We looked for the pressure that brings the lattice parameter a of NbMo (Cmmm) to 3.1666 Å, with a tolerance of 0.0030 Å, using LDA in Quantum ESPRESSO 7.5. Only the settings 0, 4, 8 and 16 GPa were possible for the runs.

The first run, at 0 GPa, gives 3.1728 Å. Since pressure usually shortens the lattice parameters and our value was too high, it made sense to try 4 GPa next. That run gave 3.1559 Å. We could not find a setting that hits 3.1666 Å within the tolerance. It sits between the results of the neighbouring settings 0 GPa and 4 GPa. Of these, 0 GPa comes closest with 3.1728 Å. Drawing a straight line between them suggests the target would be reached at about 1.5 GPa.